Wanted is the pressure at which the density of PbClF (P4/nmm) comes to 6.878 g/cm³, give or take 0.030 g/cm³. The answer comes from calculations with PET-OMat-S in UPET 0.3.1. Runs are possible only at 0, 1, 2 and 4 GPa.

The search begins at 4 GPa, which gives 7.359 g/cm³. So far the value is too high. It is known that pressure raises the density. This points to 2 GPa as the next setting. The result is 7.129 g/cm³. A linear estimate from the last two runs puts the target at about −0.2 GPa. The closest setting on offer is 0 GPa. It gives 6.858 g/cm³. This meets the target of 6.878 g/cm³. The search took three runs.

The runs, in the order in which they were made, are as follows.

| pressure (GPa) | density (g/cm³) |
|---|---|
| 4 | 7.359 |
| 2 | 7.129 |
| 0 | 6.858 |